## Search among films with (11-20) faces for a target electron affinity

Among 13 films with (11-20) faces, one with an electron affinity of 4.6 eV ± 0.1 eV is to be found. LDA calculations in VASP 6.6.1 are made for one candidate at a time.

The band gap of each candidate, known from earlier calculations, is listed in the table below.

| candidate | crystal structure | film | band gap (eV) |
|---|---|---|---|
| YAgSe2(11-20) | P3m1 | 6.2 Å | 1.18 |
| SiSn2C(11-20) | R3m | 3.8 Å | 0.27 |
| LuScO3(11-20) | P3m1 | 5.1 Å | 2.60 |
| MgSnO3(11-20) | R-3 | 7.9 Å | 1.39 |
| Si3Ge2C(11-20) | P3m1 | 3.6 Å | 0.55 |
| HgCdTe2(11-20) | P3m1 | 6.8 Å | 1.40 |
| AlGaSbAs(11-20) | R3m | 4.1 Å | 1.41 |
| Sc2InN3(11-20) | P3m1 | 6.9 Å | 1.27 |
| MgZnO2(11-20) | R3m | 6.4 Å | 1.95 |
| MgHgS2(11-20) | R3m | 4.1 Å | 2.49 |
| La2AlGaO6(11-20) | R-3 | 10.8 Å | 3.33 |
| SnPbTe2(11-20) | R-3m | 4.5 Å | 0.72 |
| GaInAsN(11-20) | P3m1 | 7.1 Å | 0.25 |

Previous calculations on films with (11-20) faces mostly show a smaller electron affinity for those with a larger band gap. The search was guided accordingly. The search is started with HgCdTe2(11-20). Its electron affinity is found to be 4.1 eV. Too low a value is found, so the search moves to a smaller band gap. For SnPbTe2(11-20), with 0.72 eV, 4.0 eV is obtained. The rule of thumb is not followed by SnPbTe2(11-20), whose result lies further from the target. Other factors than the band gap must play a part, and the search is continued. With the result below the target, GaInAsN(11-20) is calculated next, as its band gap of 0.25 eV is smaller. This yields 4.5 eV. The search is complete at this point. The crystal sought is this one, found after three runs.